# Matching a target shear modulus among crystals of four elements

Which of 11 crystals of four elements has a shear modulus of 21 GPa, within 3 GPa? The shear modulus is calculated with SevenNet-l3i5 in SevenNet, one candidate at a time. Each candidate's mean nearest-neighbour distance is available from earlier work, summarised here:

```
candidate            mean nearest-neighbour distance (Å)
Na3CaLuSe4 (P-43m)                                  2.79
Zr2HfVN4 (Pmm2)                                     2.19
ZnCdRh4O8 (F-43m)                                   2.08
Ta3W3C2N (P3)                                       2.13
Sr2CuAuO4 (C2/m)                                    2.11
RuWMoB2 (Cmmm)                                      2.16
Sr3Nb2SnO9 (P4/mmm)                                 2.22
HfGe2SnO8 (P-1)                                     1.94
NiPd2Pt2Ge (Pmmm)                                   2.52
TiNbSiC (R3m)                                       2.29
ZnAl2Ga2Pt (R3m)                                    2.55
```

Among crystals of four elements, a larger mean nearest-neighbour distance has mostly gone with a lower shear modulus in earlier results. That is used here to pick candidates.

The first candidate is Ta3W3C2N, with a shear modulus of 77 GPa.

Above target. Next is NiPd2Pt2Ge, chosen for its larger mean nearest-neighbour distance (2.52 Å), and it gives 23 GPa.

This is the crystal we were looking for, found after two runs.